This search asks which strain along the line at right angles to a shortest lattice vector under uniaxial stress gives C (single layer) a minimum optical phonon frequency of 868.5 cm⁻¹, with a tolerance of 0.5 cm⁻¹. The answer comes from a series of calculations with PET-OMAD-S in UPET 0.3.1. Only -2, -1, 0, +1 and +2 % are available as settings for the runs, and any answer must be chosen from among them.

Our first calculation, at 0 %, yields 873.9 cm⁻¹. So far the result is too high. With only one point we do not know which way the setting should move, so a second run at -1 % follows, giving 871.4 cm⁻¹. A straight line through the last two runs reaches the target at about -2.2 %. The nearest setting available is -2 %, and it gives 868.8 cm⁻¹. That result is close enough to the target, 868.5 cm⁻¹, and the search ends after three runs.